# Screening of crystals that contain potassium for a target minimum direct gap

The aim was to identify, among 12 crystals that contain potassium, a crystal whose minimum direct gap equals 7.418 eV to within 0.200 eV. Calculations at the PBEsol level were run with FLEUR MaX-R8.1 for one candidate at a time. The geometries used were obtained from a preceding relaxation with r2SCAN.

The mean atomic mass, already known for each candidate, is listed in the following table.

```
candidate,mean atomic mass (u)
K2NaAlF6 (Fm-3m),24.2
Rb2KAsF6 (Fm-3m),39.9
K2PtCl4 (P4/mmm),59.3
KTi2BiO6 (Fm-3m),44.0
KMgF3 (cubic perovskite),24.1
KBiF4 (R-3m),54.0
K2BrCl (R-3m),48.4
KNaNb2O6 (R3m),34.4
KSnSb (P6_3mc),93.2
K2TaNbO6 (Fm-3m),44.8
KMgSb (P4/nmm),61.7
KTaO3 (Cmmm),53.6
```

In earlier results for crystals that contain potassium, candidates with a higher mean atomic mass mostly showed a smaller minimum direct gap. The search is directed accordingly.

For K2BrCl, calculated first, the result was 4.440 eV.

A result below the target was obtained, so KMgF3 was selected, having a lower mean atomic mass of 24.1 u. The calculation gave 7.483 eV.

This crystal is therefore the one that was sought, and the search is ended.